We are looking among 9 crystals that contain nitrogen for one with a band gap of 1.61 eV, give or take 0.06 eV. Each candidate is calculated separately with LDA in GPAW 26.7.0. We used structures already relaxed with PBE and did not relax them again.

We already have the mean atomic mass of each candidate, shown below.

```
candidate	structure	mean atomic mass (u)
Si3Ge3N8	Imm2	30
Al2InN3	Cm	35
Al2Ga3SbN6	Cm	39
InN	rock salt	64
AlGa3In2N6	Pm	46
GaInAsN	R3m	68
YSc3In2N6	Pmm2	45
TaMoCN	Pmm2	76
TiMo3N2	Imm2	61
```

Earlier results for crystals that contain nitrogen show that those with a higher mean atomic mass mostly have a smaller band gap. We use this to choose the next candidate. Starting with Al2Ga3SbN6, we get 0.37 eV. Too low, which points to a lower mean atomic mass. Si3Ge3N8, at 30 u, gives 1.90 eV. Drawing a line through the last two points, the target sits near a mean atomic mass of 32 u. Al2InN3 comes closest with 35 u and gives 1.59 eV. The search stops with this crystal, since it is the one we were looking for.